## Finding the pressure that gives WO3 (Pbcn) a chosen minimum direct gap

For WO3 (Pbcn), the minimum direct gap depends on the pressure. We look for the setting that gives 2.01 eV, within 0.01 eV, using r2SCAN in the unnamed plane-wave code. Runs can only be made at 0, 4, 8 and 12 GPa.

We start at 0 GPa. The result is 1.91 eV. The opening run, at one extreme of the settings, fell short of the target. Because of this, only settings on one side are left. We try 4 GPa next and obtain 2.01 eV. That value is near enough to the target, so we stop after two runs.